At what strain along [100] under uniaxial stress does Ta3NbO10 (Amm2) reach a minimum direct gap of 4.23 eV, to within 0.01 eV? Calculations with HSE06 in the unnamed code can settle this. Before these calculations, the structures had been relaxed with a different method, PBEsol. You can't pick an arbitrary value here. Runs are possible only at 0, +0.5, +1 and +1.5 %.

The first run, at 0 %, gives 4.27 eV. Too high on the first try, and that try was already at one end of the range. So the remaining candidates all lie on one side, and the next run uses +1 %, giving 4.19 eV.

Drawing a straight line through the last two points puts the target near +0.50 %. The closest setting I can use is +0.5 %, and it gives 4.23 eV. The result is within the tolerance around the target, which ends the search after three runs.